The density of Ge6SnTe6Se (Cm) is to be brought to 5.882 g/cm³, within 0.010 g/cm³, by adjusting the strain along [100] under uniaxial stress. Each setting is calculated with PBE using GPAW 26.7.0. Calculations are available only at the following settings: 0, +1.5, +3 and +4.5 %.

The first setting tried is 0 %, and the value there is 5.918 g/cm³. As the result to date is too high, and because stretching a crystal usually lowers its density, the search moves to +3 %. This gives 5.801 g/cm³. A straight line through the last two runs reaches the target at about +0.9 %. The nearest available setting is +1.5 %, which gives 5.859 g/cm³. Neither 0 % nor +1.5 %, which are neighbouring settings, gives a result within the tolerance, although the target of 5.882 g/cm³ lies between their values. The better of the pair is +1.5 %, giving 5.859 g/cm³. Interpolating linearly, the target would be met at about +0.9 %.